## Search among films that contain gallium for a given band gap

Search among 16 films that contain gallium for a band gap of 0.30 eV, within 0.07 eV. Each candidate is calculated separately with PBE, using the unnamed code.

For each candidate, the mean nearest-neighbour distance is already available from previous calculations:

```
candidate,crystal structure,film,mean nearest-neighbour distance (Å)
Al3Ga2(010),C2/m,10.3 Å,2.801
GaIn3N4(010),Cm,3.5 Å,1.964
Ga3AlN4(010),C2/m,4.5 Å,2.043
Ga2BiSb(11-20),R3m,9.0 Å,2.709
Al2GaAs2P(010),Cm,10.0 Å,2.398
GaInAsP(11-20),R3m,8.3 Å,2.440
GaAlP2(11-20),R3m,9.7 Å,2.360
Ga2InAu2(0001),P6_3/mmc,13.2 Å,2.661
Li2Ga4PtRh(10-10),R-3m,5.0 Å,2.567
GaInAs2(11-20),R3m,10.6 Å,2.523
BaCaGa4P4(11-20),P-3m1,7.9 Å,2.465
Ga2Ag2TeS3(110),–,"8 Å, Te at the surface",2.398
GaAlN2(11-20),P3m1,9.5 Å,1.876
GaCoCuAs(010),Pmn2_1,5.8 Å,2.429
Al2Ga3P5(11-20),R3m,5.8 Å,2.358
GaP(10-10),wurtzite,16.8 Å,2.355
```

For films that contain gallium, earlier results indicate that the band gap is mostly smaller where the mean nearest-neighbour distance is larger. The choice of candidates follows this trend. First candidate: GaInAs2(11-20), with 0.71 eV. To lower the result, Ga2BiSb(11-20) is taken next, with a larger mean nearest-neighbour distance of 2.709 Å. It gives 0.29 eV. The result is within the tolerance, so this is the crystal that was looked for.